We want the formation energy of Sc3B5As8 (Pm) to be -0.3462 eV/atom, give or take 0.0100 eV/atom. The setting we change is the share of As replaced by P. Each run is a PET-OMat-S calculation in UPET. Pick from 0, 12.5, 87.5 and 100 %. Those are the only settings we can run.

We start at 12.5 %. The result is -0.1983 eV/atom.

Too high. We do not yet know which way the setting should move. A second run at 0 % gives -0.1728 eV/atom.

A straight line through the last two points meets the target at roughly 85 %. So we try 87.5 % next. The result is -0.3509 eV/atom.

The search ends here, after three runs, since this result meets the target within the tolerance.

Here are all the runs from above, in the order in which they were done.

```
share replaced (%)	formation energy (eV/atom)
12.5	-0.1983
0	-0.1728
87.5	-0.3509
```